# The biaxial strain in its plane at which InSe (single layer) reaches a target mean nearest-neighbour distance

The aim is to find the biaxial strain in its plane that gives InSe (single layer) a mean nearest-neighbour distance of 2.6823 Å, to within 0.0008 Å. We run calculations with AM05 in SIESTA to find it. Only the following settings are possible for the runs: -0.5, 0, +0.5 and +1 %.

We begin with a run at 0 %. It gives 2.6725 Å. The result was too low, so the setting had to change. From physics, stretching a crystal usually moves its atoms apart. This points to +1 %, which gave 2.6825 Å.

So the target of 2.6823 Å is met within the tolerance. It took two runs. Between the runs, interpolation gives about +0.980 % for exactly 2.6823 Å.